# Determination of the strain along [001] under uniaxial stress that yields a prescribed product of resistivity and mean free path in ScAg (CsCl type)

At which strain along [001] under uniaxial stress does the product of resistivity and mean free path of ScAg (CsCl type) come to 10.269 ×10⁻¹⁶ Ω m², within 0.009 ×10⁻¹⁶ Ω m²? This is determined below with PBEsol in the unnamed code. The settings considered here are restricted to 0, +1, +2 and +3 %.

At 0 %, a value of 10.296 ×10⁻¹⁶ Ω m² is obtained. Since the result at the outermost setting already exceeded the target, only settings on one side were left. The calculation was then repeated with +2 %, which gave 10.127 ×10⁻¹⁶ Ω m². With the target lying between the values at 0 % and +2 %, the next calculation is performed at +1 % and results in 10.274 ×10⁻¹⁶ Ω m². The result is therefore sufficiently close to the target of 10.269 ×10⁻¹⁶ Ω m², and no further runs were needed. Interpolated between the calculated points, exactly 10.269 ×10⁻¹⁶ Ω m² would be obtained at approximately +1.03 %.

A complete list of the runs, arranged chronologically, is given in the following table.

| strain (%) | resistivity × mean free path (×10⁻¹⁶ Ω m²) |
|---|---|
| 0 | 10.296 |
| 2 | 10.127 |
| 1 | 10.274 |